## Search over strain along [010] under uniaxial stress for a chosen density of WMo2 (Fmmm)

The density of WMo2 (Fmmm) depends on the strain along [010] under uniaxial stress. The aim is a value of 13.078 g/cm³, within 0.010 g/cm³. The runs use EAM in LAMMPS. Calculations are available only at -2, -1, 0, +1 and +2 %.

Run 1 is at −2 % and gives 13.298 g/cm³.

A result that is too high calls for a change of setting. The change is chosen because stretching a crystal usually lowers its density. 0 % is taken next. It yields 13.196 g/cm³.

The last two runs define a straight line. It meets the target at about +2.3 %. The next run is at +2 %, the nearest available setting, and gives 13.085 g/cm³.

This value is close enough to the target. The search is complete.